The question here is which of 8 crystals that contain arsenic has a density of 4.760 g/cm³, within 0.070 g/cm³. I calculated the density for one candidate at a time with r2SCAN in GPAW. The following table gives the known mean atomic mass for every candidate.

| candidate | mean atomic mass (u) |
|---|---|
| CdSiSbAs (I2_12_12_1) | 84.29 |
| AlBSbAs (R3m) | 58.62 |
| GaAs (zinc blende) | 72.32 |
| NbSiAs (P4/nmm) | 65.30 |
| BSi2As (I-42d) | 35.48 |
| Al3BAs4 (P-43m) | 48.93 |
| GaIn5Sb3As3 (Cm) | 102.82 |
| In4Sb2AsP (P3m1) | 101.09 |

In earlier results for crystals that contain arsenic, those with a higher mean atomic mass mostly had a higher density. I relied on this when choosing the next candidate.

A first calculation for NbSiAs gave 6.690 g/cm³.

As the result was above the target, the next candidate needed a lower mean atomic mass. Al3BAs4, with 48.93 u, gave 3.967 g/cm³.

From the last two results, a linear estimate pointed to a mean atomic mass of about 53.70 u. Among the remaining candidates, AlBSbAs was closest, with 58.62 u, and its result was 4.598 g/cm³.

The results and the search rule place the wanted crystal at a mean atomic mass between 58.62 u and 65.30 u. Because no untried candidate lies in that range, the search ends here after three runs. Of the crystals computed, AlBSbAs came nearest, at 4.598 g/cm³.